I ask at which biaxial strain in the (0001) plane the volume per atom of HfTiS4 (P-3m1) reaches 20.08 Å³, within 0.06 Å³, and answer this with r2SCAN+D3(BJ) calculations in GPAW 26.7.0. I could only run calculations at -2, -1, 0, +1 and +2 %, so the answer is restricted to these settings.

The initial run at -1 % gives a value of 20.38 Å³. At this point my result was too high. It is known that stretching a crystal usually gives it more volume, so the next setting I chose was -2 %, and it yielded 20.05 Å³. The result agrees with 20.08 Å³ within the tolerance, which concluded the search. In total I made two runs. I estimate by interpolation between the runs that 20.08 Å³ exactly is reached at about -1.91 %.